The question is which biaxial strain in the (110) plane brings the volume per atom of Al2Ga3InN6 (P-4m2) to 11.734 Å³, within 0.010 Å³. Runs with PET-OMat-S in UPET 0.3.1 are used to find it. Only the settings -2.25, -1.5, -0.75 and 0 % are accessible in the calculations.

A first calculation is made at 0 %. It yields 12.014 Å³. The value obtained so far was too high. It is known that stretching a crystal usually gives it more volume. The next run therefore used −1.5 %, on the side this points to. It gave 11.827 Å³. Following a straight line through the two latest results, the target should lie near −2.25 %. The run is made at −2.25 % and yields 11.730 Å³. The target was 11.734 Å³, and this result lies within the tolerance. The search therefore ends.

All runs are collected in the following table. They appear in the order in which they were carried out.

| strain (%) | volume per atom (Å³) |
|---|---|
| 0 | 12.014 |
| −1.5 | 11.827 |
| −2.25 | 11.730 |